This page records a search among 10 crystals that contain mercury for an effective hole mass of 1.262 mₑ, within 0.008 mₑ. Each candidate is calculated in turn with LDA in Quantum ESPRESSO. Values of minimum direct gap, known for each candidate from previous calculations, are summarised in the following table.

```
candidate    structure  minimum direct gap (eV)
MgHgO2            R-3m                      2.3
ZnCd2HgS4        P-4m2                      0.6
ZnHgS2            P3m1                      0.3
Cu2HgSiS4        I-42m                      0.5
BeHgS2             R3m                      0.8
CaZnHgTe3         P3m1                      0.4
Mg2CdHg2S5       I-4m2                      0.8
Mg2CdHg2Se5      I-4m2                      0.3
Mg2CdHg2Te5      I-4m2                      0.5
MgHgS2             R3m                      0.6
```

The candidates were chosen with the help of a trend seen in earlier results for crystals that contain mercury: where the minimum direct gap is larger, the effective hole mass is mostly larger as well.

ZnCd2HgS4 is calculated first, and its effective hole mass comes out as 0.197 mₑ. With the result below the target, MgHgO2 is calculated next, as its minimum direct gap of 2.3 eV is larger. This yields 1.262 mₑ. The search is complete at this point. The crystal sought is this one, found after two runs.